Finding the biaxial strain in the (0001) plane at which AlCuAsCl (R3m) reaches a given in-plane stress

For AlCuAsCl (R3m), the biaxial strain in the (0001) plane was sought at which the in-plane stress equalled 2.61 GPa to within 0.30 GPa. The runs used PBEsol in GPAW 26.7.0. The workflow allowed runs at -2.4, -1.2, +1.2 and +2.4 % and at no other settings.

A first calculation was made at -2.4 %. The result was -3.15 GPa.

Because more stretching needs more tensile stress, a result that was too low indicated which side to search next. The workflow ran -1.2 % and obtained -1.52 GPa.

Following a straight line through the last two points, the target was expected at about +1.8 %. The next run, at +2.4 %, gave 2.71 GPa.

With the result within the tolerance around the target of 2.61 GPa, the search was complete after three runs.